Among 12 crystals of space group P4/mmm, the aim is one with a Debye temperature of 758.2 K, give or take 9.0 K. The Debye temperature is calculated with PET-OMat-S in UPET for one candidate after another.

Each candidate comes with a known mean atomic mass, shown in the following table.

```
candidate  mean atomic mass (u)
Ba2TaRuO6                 65.27
TiCrN2                    31.97
GaTlSeS                   96.28
InNiCu2                   75.15
MgPt2W                   149.58
Mg2Mn2N                   34.50
CdCuO2                    51.99
SrCaS2                    47.95
Lu5Y2GaN8                 77.15
MnFeW2                   119.62
Nb3AlCu2                  72.13
CuPd2Sn                   98.77
```

Guided by earlier results for crystals of space group P4/mmm, the search relies on the finding that those with a higher mean atomic mass mostly show a lower Debye temperature. First up is MnFeW2, with a result of 277.1 K. Below the target, then. Next in line is TiCrN2, chosen for its lower mean atomic mass of 31.97 u, and it gives 756.4 K. That matches the target of 758.2 K, so this crystal is the one sought.